Among 11 crystals that contain tin, we look for a crystal whose band gap equals 2.0 eV within 0.1 eV. Each candidate is calculated in turn with PBEsol in Quantum ESPRESSO. The structures come from a prior relaxation with PBE. The table below lists the mean atomic mass of each candidate, which is known beforehand.

| candidate | mean atomic mass (u) |
|---|---|
| Ni3Cu3Sn2 (Pmm2) | 75.5 |
| Si3SnO8 (C2/m) | 27.6 |
| CuAuSn8 (C222) | 121.0 |
| Zr2SnPbO6 (Pmm2) | 60.4 |
| Si2SnPb5 (Cm) | 151.4 |
| Li2SnF6 (P-31m) | 27.4 |
| CaSc2SnO6 (R3) | 34.5 |
| Sr2TiSnO6 (I4/m) | 43.8 |
| CuAg2Sn (Pmm2) | 99.5 |
| SnO2 (R32) | 50.2 |
| Si2Sn (I4/mmm) | 58.3 |

Earlier results for crystals that contain tin show that those with a higher mean atomic mass mostly have a smaller band gap, and this trend guides the choice among the candidates.

1. A first calculation for Si3SnO8 gives 3.0 eV.
2. This is too high, so we turn to a crystal with a higher mean atomic mass: SnO2, with 50.2 u, gives 2.0 eV.

The result identifies this crystal as the one sought.